We want to find the biaxial strain in the (110) plane at which NaBiSeS (I4_1md) has a density of 5.578 g/cm³, give or take 0.006 g/cm³. The runs use PBE in GPAW 26.7.0. Only the settings -1.5, -1, -0.5 and 0 % can be computed, and the search is restricted to these values.

Our starting point is −1 %, which gives 5.649 g/cm³. The result so far is too high, and stretching a crystal usually lowers its density. On that basis the search continues with −0.5 %, which returns 5.612 g/cm³. From the last two runs, a linear estimate gives about −0.04 %. At 0 %, the nearest available setting, the result is 5.576 g/cm³. This is within the tolerance, so the search ends here.

For reference, every run is collected in the following table in the order it was carried out.

| strain (%) | density (g/cm³) |
|---|---|
| −1 | 5.649 |
| −0.5 | 5.612 |
| 0 | 5.576 |